This section concerns the biaxial strain in the (100) plane needed for the density of K2Zn6O7 (P4_2/mnm) to reach 4.961 g/cm³, within a tolerance of 0.007 g/cm³. I ran r2SCAN calculations in VASP 6.6.1 at successive settings. Calculations can be carried out only at the following settings: -1.5, -0.75, 0, +0.75 and +1.5 %.

The first run, at 0 %, gave 4.944 g/cm³. The value obtained so far was too low. Since stretching a crystal usually lowers its density, I chose −1.5 % as the next setting, which gave 5.001 g/cm³. A straight line through the last two runs reaches the target at about −0.45 %. The nearest available setting is −0.75 %, which gave 4.962 g/cm³. The result agrees with the target within the tolerance, and the search was complete after three runs.